For Ta3NbC4 (Cmmm), the biaxial strain in the (001) plane giving a volume per atom of 11.260 Å³ within 0.020 Å³ is searched for, using PBEsol as implemented in GPAW. The settings considered here are restricted to 0, +1, +2 and +3 %.

The search is begun at 0 %, where 10.966 Å³ is found. It is known that stretching a crystal usually gives it more volume. With the current value too low, the calculation was therefore repeated at +1 %, which yielded 11.116 Å³. A straight line through the last two runs reaches the target at about +2.0 %. The nearest available setting, +2 %, gives 11.266 Å³. This lies within the tolerance, and the search was concluded after three runs.